The aim is the biaxial strain in its plane at which BiSbTe3 (single layer) has a band gap of 0.687 eV (tolerance 0.020 eV). Runs were done with LDA in Quantum ESPRESSO 7.5. Only 0, +0.8, +1.6 and +3.2 % can be run, and nothing in between.

First run, at 0 %: 0.760 eV.

Result of the first run is too high, and it was taken at the outermost setting. The search therefore continues on the only side left, with +0.8 %, giving 0.695 eV. That is within the tolerance of the target, so the search stops here after two runs.